The question was at which strain along [100] under uniaxial stress the volume per atom of Co2SiGe (P2_1) would reach 11.199 Å³, within 0.007 Å³. Calculations with PBEsol in VASP were used to answer it. Only the settings -1.5, -0.75, 0, +0.75 and +1.5 % were open to calculation.

The search began at 0 %, where the value came out at 11.231 Å³. The current result was too high. As stretching a crystal usually gives it more volume, the setting was moved to -1.5 %, where the value came out at 11.168 Å³.

A straight line through the last two runs reached the target at about -0.76 %. The nearest available setting was -0.75 %, which gave 11.199 Å³. This met the target: at -0.75 %, the value was 11.199 Å³, after three runs in all.